### Looking for the biaxial strain in the (010) plane that gives W2MoO9 (Cmmm) the wanted mean nearest-neighbour distance

Goal for W2MoO9 (Cmmm): find the biaxial strain in the (010) plane at which its mean nearest-neighbour distance reaches 1.9111 Å, within 0.0010 Å. We calculate this with PBE in GPAW. The available settings are limited to -1, 0, +1 and +2 %, and the answer must be sought among these.

We started at +2 % and got 1.9272 Å.
The value so far is too high. Since stretching a crystal usually moves its atoms apart, the next run uses 0 %, which gives 1.9116 Å.
That is within the tolerance, so the search stops here after two runs.